I search 8 crystals of space group R-3m for a band gap of 0.736 eV, within 0.100 eV, calculating each candidate in turn with HSEsol in VASP. The crystal structures used here had been relaxed beforehand with PBE. For every candidate, the mean atomic mass is known in advance and given below.

```
candidate   mean atomic mass (u)
Sb3As                        110
Li2MgMn3O8                    24
CaMgS2                        32
NaYbSe2                       88
NaYbS2                        65
Pb2TeSe                      155
HgPbS2                       118
NaYbTe2                      113
```

For crystals of space group R-3m, earlier results link a higher mean atomic mass to a lower value of band gap in most cases. I pick candidates with this in mind.

My first run is for CaMgS2, and the result is 3.770 eV.

The result is above the target. Next is HgPbS2, with a higher mean atomic mass of 118 u, which gives 0.677 eV.

With this crystal the search is complete after two runs.